**Selecting from crystals of space group R3m that contain selenium by band gap**

We searched 12 crystals of space group R3m that contain selenium for one with a band gap of 0.172 eV, to within 0.040 eV. Candidates were calculated one after the other with PBE in CP2K 2026.2.

Below, the candidates are listed together with their formation energy from earlier calculations.

```
candidate    formation energy (eV/atom)
LiSnTeSe                          -0.60
KCrSeS                            -0.95
CdPbSe2                           -0.48
CoPdSeO                           -0.29
CdSnSeS                           -0.44
Cd7Te5Se2                         -0.51
MgPb4Te2Se3                       -0.58
Cd5Te3Se2                         -0.50
Hg5Se2S3                          -0.18
In4CdAs4Se                        -0.32
Hg4Te3Se                          -0.25
Zn5Se2S3                          -0.79
```

For crystals of space group R3m that contain selenium, earlier results indicate that the band gap is mostly smaller where the formation energy is higher. The choice of candidates follows this trend.

The first candidate is Hg5Se2S3, whose band gap comes out as 0.000 eV. The result falls short of the target, which points to a crystal with a lower formation energy. For Hg4Te3Se, with -0.25 eV/atom, the value is 0.000 eV. This is too low, so the next candidate should have a lower formation energy. We chose In4CdAs4Se, with a formation energy of -0.32 eV/atom, which gives 0.000 eV. This is below the target, so we turned to CdSnSeS, whose formation energy of -0.44 eV/atom is lower. Its result is 0.170 eV. The search is complete: this is the crystal being looked for.